### Finding the biaxial strain in the (001) plane that gives Mg2SO (P4/mmm) a desired volume per atom

The aim here is to find the biaxial strain in the (001) plane at which Mg2SO (P4/mmm) has a volume per atom of 13.83 Å³ to within 0.02 Å³. We address this with PET-MAD-S 1.6+D3(BJ) in UPET. Runs are available at -1, -0.5, 0, +0.5 and +1 % and at no other settings.

Beginning at 0 %, we find 13.63 Å³.

The value so far is too low. Since stretching a crystal usually gives it more volume, the next run moved to +0.5 %, which gave 13.73 Å³.

A straight line through the last two runs reaches the target at about +1.00 %. The nearest available setting is +1 %, which gives 13.83 Å³.

The result falls within the tolerance, so this setting is the one we keep.

We list the complete sequence of runs below, from first to last.

```
strain (%)  volume per atom (Å³)
0                          13.63
0.5                        13.73
1                          13.83
```